The question is which of 9 films that contain oxygen has an ionisation energy of 5.51 eV, within 0.09 eV. I calculate the ionisation energy for one candidate at a time with r2SCAN in VASP.

For each candidate the mean nearest-neighbour distance is available from earlier calculations and is listed here.

| candidate | crystal structure | film | mean nearest-neighbour distance (Å) |
|---|---|---|---|
| NaMoO3F(010) | P2_1/m | 3.7 Å | 1.87 |
| CaAl2O4(010) | P2_1/m | 5.7 Å | 1.93 |
| HfO2(010) | P2_1/c | 10.3 Å | 2.02 |
| LaNbO4(001) | I4_1/a | 5.9 Å | 1.94 |
| GaAgO2(11-20) | R-3m | 9.0 Å | 1.96 |
| MgO(10-10) | wurtzite | 5.7 Å | 1.89 |
| Sr2MgWO6(100) | I4/m | 8.2 Å | 1.99 |
| CdGeO3(11-20) | R-3c | 5.3 Å | 1.92 |
| SnSiO4(100) | P-42_1m | 9.1 Å | 1.75 |

Guide for the search: among films that contain oxygen, earlier results show that a larger mean nearest-neighbour distance mostly comes with a lower ionisation energy.

I begin with LaNbO4(001) and obtain an ionisation energy of 7.05 eV.

The last value is too high. I continue with HfO2(010), whose mean nearest-neighbour distance of 2.02 Å is larger, and get 3.77 eV.

A straight line through the last two results puts the target at a mean nearest-neighbour distance of about 1.98 Å. Among the remaining candidates, Sr2MgWO6(100) comes nearest (1.99 Å). It gives 5.53 eV.

The result is close enough to 5.51 eV, so this crystal is my answer.